We run UPET with PET-OMat-S at several values of the share of Nb replaced by V until the density of Nb6CoRh (Pm-3) lies within 0.070 g/cm³ of 8.799 g/cm³. Runs are possible only at 0, 16.7, 50, 83.3 and 100 %, and the search therefore stays within this set.

At 100 %, the first calculation yields 7.401 g/cm³.

With the first setting at the edge of the range and its value too low, the search has only one direction to go. It proceeds to 83.3 %, which gives 7.669 g/cm³.

A linear estimate from the last two runs places the target near 13 %. We run at 16.7 %, the closest setting available, and obtain 8.614 g/cm³.

Drawing a straight line through the last two results, we expect the target at about 4 %. The run at 0 %, the nearest setting, yields 8.817 g/cm³.

This is close enough to the target of 8.799 g/cm³, and the protocol ends after four runs.